**NaCNO (R3m): finding the pressure that gives a chosen lattice parameter c**

I looked for the pressure at which NaCNO (R3m) has a lattice parameter c of 15.080 Å, allowing 0.010 Å either way, and used CHGNet 0.3.0 in the chgnet package for every run. The available settings are 0, 4, 8 and 12 GPa. No runs are possible between or beyond these values.

The search began at 4 GPa, with a result of 15.115 Å.

The value is too high, and one run alone does not show the direction. A second run at 0 GPa gave 15.080 Å.

With 15.080 Å at 0 GPa, the target of 15.080 Å is met. The search took two runs.